## How I picked one of the crystals that contain vanadium for its elastic constant C12

The question is which of 9 crystals that contain vanadium has an elastic constant C12 of 131.7 GPa, within 8.0 GPa. I calculated the elastic constant C12 one candidate at a time with SevenNet-0 in SevenNet. The table below lists the volume per atom of every candidate, as known from earlier calculations.

| candidate | structure | volume per atom (Å³) |
|---|---|---|
| BaCaV2O6 | P4/mmm | 12.1 |
| Ta4NbVN6 | P-6 | 11.4 |
| VMnSb2 | P-3m1 | 20.4 |
| TaVCN | R-3m | 10.0 |
| V4AlTe8 | F-43m | 27.5 |
| VNi2Sn | Heusler | 13.8 |
| HfVW2N2 | P4mm | 12.2 |
| HfV3N4 | P4/mmm | 9.5 |
| Lu2NbVO8 | I-4 | 11.9 |

I chose the next candidate using a trend from earlier results: for crystals that contain vanadium, a larger volume per atom mostly means a lower elastic constant C12.

I began with V4AlTe8. Its elastic constant C12 comes out at 11.4 GPa.

The value is too low, so VMnSb2 is tried next for its smaller volume per atom of 20.4 Å³. It gives 82.5 GPa.

A linear estimate from the last two results gives a volume per atom of roughly 15.5 Å³, so I went with VNi2Sn (13.8 Å³), the closest left, and got 136.1 GPa.

This is the one, and the search ends here.